**Search for the pressure that gives CaF2 (fluorite) a target heat capacity at 300 K**

Target: a heat capacity at 300 K of 22.0 J/(K·mol of atoms) for CaF2 (fluorite), within 0.1 J/(K·mol of atoms), reached by adjusting the pressure. Each run is a PET-OMAD-S calculation in UPET 0.3.1. Runs can be performed at the following settings only: 0, 4, 8 and 16 GPa.

First, 0 GPa is tried, giving 22.6 J/(K·mol of atoms). An extreme setting was used first and produced a result above the target. Only one side of the range is left to search. 8 GPa gave 21.5 J/(K·mol of atoms). A straight line through the two latest results meets the target at about 4.4 GPa. The setting 4 GPa is taken as nearest and gives 22.0 J/(K·mol of atoms). This result lies within the tolerance, so no further runs are needed. Total: three runs.

A summary of every run is given below, in the order of execution.

```json
[
  {"pressure (GPa)": 0, "isobaric heat capacity at 300 K (J/(K·mol of atoms))": 22.6},
  {"pressure (GPa)": 8, "isobaric heat capacity at 300 K (J/(K·mol of atoms))": 21.5},
  {"pressure (GPa)": 4, "isobaric heat capacity at 300 K (J/(K·mol of atoms))": 22.0}
]
```